We want to know at which biaxial strain in the (001) plane the mean nearest-neighbour distance of BaSnO3 (cubic perovskite) reaches 2.2554 Å, within 0.0006 Å. We answer this with PBE+D3 calculations in VASP 6.6.1. Runs are available at -0.5, 0, +0.5 and +1 % and at no other settings.

A first calculation at +0.5 % returns 2.2534 Å. The value obtained so far is too low. Since stretching a crystal usually moves its atoms apart, the next run uses +1 %, which gives 2.2558 Å. This is within the tolerance, so the search is complete. An interpolation between the runs suggests that the value would be exactly 2.2554 Å at about +0.917 %.